Searching crystals of space group I-4m2 for a target Fermi velocity

Among 15 crystals of space group I-4m2, one with a Fermi velocity of 6.131 ×10⁵ m/s, within 0.300 ×10⁵ m/s, is sought. Each candidate gets a separate PBE calculation in CP2K.

Earlier calculations provide these volumes per atom for the candidates:

```
candidate  volume per atom (Å³)
AlCuAu2                  15.551
NiPtGe                   15.628
PtSi                     15.870
GePb                     26.696
SiPb                     24.732
NbAl2Co                  14.508
TaGe                     18.203
PdPtSi                   15.756
GeSn                     24.264
PdPtGe                   17.137
PtGe                     17.603
GaSi                     17.283
NbNiSi2                  13.645
NbAl2Ir                  15.503
TaAl2Ru                  15.370
```

Earlier results for crystals of space group I-4m2 show that a larger volume per atom mostly goes with a higher Fermi velocity. This guides the choice. First calculated is GePb: 11.324 ×10⁵ m/s. The value exceeds the target, which points to a smaller volume per atom. TaGe, with 18.203 Å³, gives 5.951 ×10⁵ m/s. TaGe meets the target with 5.951 ×10⁵ m/s, after two runs.